The question is which of 9 crystals of space group Cm has an estimated Vickers hardness of 3.92 GPa, to within 0.20 GPa. The estimated Vickers hardness is calculated for one candidate at a time with PET-OMat-S in UPET. The volume per atom of each candidate is known from earlier calculations:

| candidate | volume per atom (Å³) |
|---|---|
| SiGe8SnC2 | 20.14 |
| In6As5P | 29.11 |
| Al2GaIn3N6 | 13.47 |
| Al3In2Sb3As2 | 29.53 |
| Ga3In4AsP6 | 24.35 |
| Al6Sb3As2P | 26.28 |
| Al2Ga3SbAs3P | 24.31 |
| Ga5Sb4As | 28.69 |
| Si11Sn | 21.46 |

As a guide: in earlier results for crystals of space group Cm, a larger volume per atom usually came with a lower estimated Vickers hardness.

Starting with Ga3In4AsP6: 5.45 GPa. Too high. Moving to a larger volume per atom, we try Al6Sb3As2P (26.28 Å³), which gives 4.83 GPa. The last two results, joined by a straight line, point to a volume per atom of about 29.11 Å³. Running In6As5P (29.11 Å³), the nearest remaining, gives 4.07 GPa. That matches the target of 3.92 GPa. Search closed after three runs.